Locating a wanted maximum zone-centre phonon frequency without LO shift among crystals of three elements

This entry identifies which of 9 crystals of three elements has a maximum zone-centre phonon frequency without LO shift of 395 cm⁻¹, within 20 cm⁻¹. It calculates the maximum zone-centre phonon frequency without LO shift for one candidate at a time with SevenNet-l3i5 in SevenNet 0.13.0. Earlier calculations provide the mean nearest-neighbour distance of every candidate. The table shows these values.

```
candidate     structure  mean nearest-neighbour distance (Å)
NbFeSb     half-Heusler                               2.5847
HfTi3S8              Cm                               2.3533
Zr4SiO10           R-3m                               2.1001
Pt3Te4Se2            Cm                               2.6240
Ga4InAs5           Imm2                               2.5081
MgZn2Se3          I-4m2                               2.5099
Al4GeO8            C2/m                               1.8134
ZrTiSi2          Pmc2_1                               2.5559
HfGeO4             R-3m                               2.1106
```

Among crystals of three elements, a larger mean nearest-neighbour distance mostly goes with a lower maximum zone-centre phonon frequency without LO shift, according to earlier results. The search uses this to choose candidates.

A calculation for NbFeSb, the first candidate, gives a maximum zone-centre phonon frequency without LO shift of 219 cm⁻¹. That is too low, so the next candidate has a smaller mean nearest-neighbour distance: HfTi3S8, with a mean nearest-neighbour distance of 2.3533 Å. It gives 428 cm⁻¹. The value is too high, so Ga4InAs5, with a larger mean nearest-neighbour distance of 2.5081 Å, comes next and gives 233 cm⁻¹. After three runs, the search stops with no crystal found. The results and the guiding rule give the wanted crystal a mean nearest-neighbour distance between 2.3533 Å and 2.5081 Å, yet none of the untried candidates lies there. HfTi3S8 comes closest, with 428 cm⁻¹.